I wanted to find the strain along [001] under uniaxial stress at which the Fermi velocity of TiVCN (P4/mmm) reaches 5.132 ×10⁵ m/s, within 0.010 ×10⁵ m/s, using LDA calculations in CP2K 2026.2. Calculations can be carried out at -2, -1, 0, +1 and +2 % and at no other setting.

I began with a run at 0 %, which gave 5.080 ×10⁵ m/s. The value is below the target. To find the direction, I tried −1 %, which gave 5.135 ×10⁵ m/s. The result lies within the tolerance of the target, so no further runs are needed. Interpolating between the runs, exactly 5.132 ×10⁵ m/s would be reached at about −0.95 %.